# Screening crystals that contain arsenic by their volume per atom

The task is to find, among 12 crystals that contain arsenic, one with a volume per atom of 20.80 Å³ (within 0.60 Å³). Candidates are calculated one by one using PBE in SIESTA 5.4.2.

The mean atomic mass of each candidate is known in advance and listed here.

```
candidate    structure  mean atomic mass (u)
CsKCr4As4         C2/m                 67.97
Al4AsPN2          Amm2                 30.23
Ca2AsBr           P3m1                 58.75
AlGa2As2P         Imm2                 57.87
In5As4N            R3m                 88.78
AlBAs2           P-4m2                 46.91
YAsO4         I4_1/amd                 37.97
SrPd2As2        I4/mmm                 90.06
In5Sb2As2P         R3m                 99.84
Li3As       Cu3Au type                 23.94
ZrCuSiAs        P4/nmm                 64.44
AlGa3As2N2        Fmm2                 51.75
```

We can use a trend seen before in crystals that contain arsenic: a higher mean atomic mass mostly comes with a larger volume per atom. It points to the next candidate.

The search opens with In5As4N, whose volume per atom is 27.21 Å³.

That is too high, so next is a crystal with a lower mean atomic mass. This is ZrCuSiAs, at 64.44 u, and it gives 16.54 Å³.

The linear estimate is a mean atomic mass of about 74.16 u. CsKCr4As4, whose mean atomic mass is 67.97 u, comes nearest and gives 21.00 Å³.

Found it after three runs. The search ends.